The target is a band gap of 3.1 eV, with a tolerance of 0.1 eV, and the candidates are 13 crystals that contain oxygen. Their band gap is calculated one by one with LDA in GPAW. The geometries were taken from an earlier relaxation with PBEsol. Each candidate's mean atomic mass is known from the outset and is listed below.

```
candidate	structure	mean atomic mass (u)
Hf2GeSnO8	Immm	56.4
TiV2WO8	Pm	38.5
HfTiO4	C2/m	48.4
Mg4SiSnO8	F-43m	26.6
ZrSi3O8	P3	25.3
Ba2ZnMoO6	Fm-3m	53.2
Lu2NbVO8	C2	51.8
K3NbO8	I-42m	28.2
Zr2HfTiO8	Pm	44.7
HfTi2VO8	P2	37.8
PbTiO3	P4mm	60.6
Sc3InO6	Cm	34.6
ZrTiGePbO6	Pmm2	51.5
```

Among crystals that contain oxygen, earlier results show that those with a higher mean atomic mass mostly have a smaller band gap. This trend guided the choice of candidates.

The first calculation is made for Lu2NbVO8 and gives 2.6 eV. With the result too low, HfTiO4 is chosen next for its lower mean atomic mass of 48.4 u. It gives 2.6 eV. Since the result lies below the target, the next candidate should have a lower mean atomic mass. This is Zr2HfTiO8, with 44.7 u, and its calculation gives 3.0 eV. Since this lies within the tolerance, the crystal in question is the one sought, and the search stops after three runs.